Which of the crystals of space group I-4 that contain sulfur has the wanted minimum direct gap

I was looking for one among 8 crystals of space group I-4 that contain sulfur with a minimum direct gap of 2.91 eV, to within 0.06 eV. Each candidate was calculated in turn in ABINIT using PBEsol.

I started from the volume per atom values that earlier calculations had produced for the candidates:

| candidate | volume per atom (Å³) |
|---|---|
| AlPS4 | 22.0 |
| VAlS4 | 22.3 |
| SiSnS4 | 24.6 |
| SiPbS4 | 25.6 |
| InPS4 | 23.9 |
| LiSiBS4 | 18.0 |
| AlAg2BS4 | 18.2 |
| SiGeS4 | 22.6 |

Among crystals of space group I-4 that contain sulfur, earlier results showed volume per atom and minimum direct gap mostly moving in opposite directions: a larger volume per atom usually meant a smaller minimum direct gap. This guided the choice. My first pick was SiGeS4, with a result of 2.53 eV. Too low, so I moved to a smaller volume per atom and tried AlPS4, whose volume per atom is 22.0 Å³. The result was 2.45 eV. The step to AlPS4 led away from the target, against expectation, so the volume per atom did not tell the whole story. The search continued. Since the value was too low, I went for AlAg2BS4, with a smaller volume per atom of 18.2 Å³. It came out at 2.15 eV. The step to AlAg2BS4 led away from the target, against expectation, so the volume per atom did not tell the whole story. The search continued. Since the value was too low, I went for LiSiBS4, with a smaller volume per atom of 18.0 Å³. It came out at 2.90 eV. The result was within the tolerance, so the search among the crystals ended here after four runs.